**Selection from crystals that contain gallium by minimum direct gap**

Among 9 crystals that contain gallium, a crystal with a minimum direct gap of 1.346 eV, within 0.100 eV, was sought. The minimum direct gap was calculated for one candidate at a time with r2SCAN in GPAW. Prior to these calculations, the crystal structures were relaxed with PBE. The following table lists the known mean atomic mass of each candidate.

<table>
<tr><th>candidate</th><th>mean atomic mass (u)</th></tr>
<tr><td>AlGa2N3 (Cc)</td><td>34.7</td></tr>
<tr><td>AlGa3Sb4 (P3m1)</td><td>90.4</td></tr>
<tr><td>YScGa4N6 (Cm)</td><td>41.4</td></tr>
<tr><td>GaAl3N4 (Pm)</td><td>25.8</td></tr>
<tr><td>YGaN2 (P3m1)</td><td>46.7</td></tr>
<tr><td>Al3Ga3P5N (Cm)</td><td>38.2</td></tr>
<tr><td>Sc2GaInO6 (P-3m1)</td><td>37.0</td></tr>
<tr><td>AlGaInAs3 (Imm2)</td><td>72.7</td></tr>
<tr><td>Ga5InN6 (R3)</td><td>45.6</td></tr>
</table>

Earlier results for crystals that contain gallium show that those with a higher mean atomic mass mostly have a smaller minimum direct gap. This trend guided the choice of candidates.

First, GaAl3N4 was calculated. The result is 4.041 eV. Too high. Moving to a higher mean atomic mass, the next candidate is AlGaInAs3 (72.7 u), which yields 0.743 eV. The value lies below the target. YGaN2, whose mean atomic mass is lower at 46.7 u, was calculated next and gives 1.398 eV. With this result within the tolerance, the search is complete. It required three runs.